For InSe (P6_3/mmc), find the biaxial strain in the (0001) plane that gives a volume per atom of 29.7 Å³, to within 0.1 Å³. You compute each setting with r2SCAN+D4 in the unnamed code. For this task, you pick your runs from -0.8, 0, +0.8 and +1.6 % and from nothing else.

Run one uses 0 % and returns 29.9 Å³.

The current value is too high. From physics we know that stretching a crystal usually gives it more volume, so -0.8 % is the sensible next choice. It yields 29.6 Å³.

That meets the target within the tolerance. The search ends here, after two runs.

Exactly 29.7 Å³ corresponds to about -0.533 %, interpolated between the runs.